Here we search 8 films that contain cobalt for a density of states near the Fermi level of 1.445 states/eV per atom. The tolerance is 0.040 states/eV per atom. We calculate one candidate after the other with PBEsol in Quantum ESPRESSO 7.5. We already know the mean nearest-neighbour distance of each candidate from earlier calculations:

\begin{tabular}{lrrr}
\hline
candidate & crystal structure & film & mean nearest-neighbour distance (Å) \\
\hline
Co2NiCu2(001) & Immm & 18.6 Å & 2.4269 \\
CoRh(11-20) & R-3m & 3.9 Å & 2.4028 \\
CoPdGe2(100) & Pmn2\_1 & 6.8 Å & 2.3290 \\
CoPt2Ir(010) & – & 8 Å, Co at the surface & 2.5542 \\
Co2MoB4(001) & Immm & 12.4 Å & 1.9214 \\
CoNi2Si6(001) & Immm & 5.7 Å & 2.2974 \\
CoCuPt(11-20) & P3m1 & 6.6 Å & 2.4365 \\
Co3Si(0001) & P6\_3/mmc & 3.9 Å & 2.3950 \\
\hline
\end{tabular}

Earlier results give us a rule of thumb for films that contain cobalt. When the mean nearest-neighbour distance is larger, the density of states near the Fermi level is mostly higher too. This guides which candidate we try.

1. We start with CoNi2Si6(001). The result is 0.543 states/eV per atom.
2. That is too low. So next we pick a crystal with a larger mean nearest-neighbour distance: CoPt2Ir(010), at 2.5542 Å. It gives 1.495 states/eV per atom.
3. Too high. The next candidate should have a smaller mean nearest-neighbour distance. We choose CoCuPt(11-20), whose mean nearest-neighbour distance is 2.4365 Å, and get 1.054 states/eV per atom.

So far the results point to a window. The wanted crystal should have its mean nearest-neighbour distance between 2.4365 Å and 2.5542 Å. That follows from the data and from the rule we searched by. But no untried candidate sits in that window, so the search closes empty. Closest so far: CoPt2Ir(010), with 1.495 states/eV per atom.